Target for this search: an effective electron mass of 0.28 mₑ for AlInB2N4 (Pm), within 0.01 mₑ, set by choosing the biaxial strain in the (010) plane. The runs are done with PBE in SIESTA 5.4.2. All structures come from an earlier relaxation with r2SCAN. Runs are possible only at the following settings: 0, +1, +2 and +3 %.

The search begins at +1 %, which gives 0.32 mₑ. The result lies above the target. To find out which way to move, a second run is made at 0 %, giving 0.36 mₑ. From the last two runs, a straight line puts the target at about +2.0 %. Closest to that is +2 %, with a result of 0.28 mₑ. Here the result falls within the tolerance around the target 0.28 mₑ, and the search ends.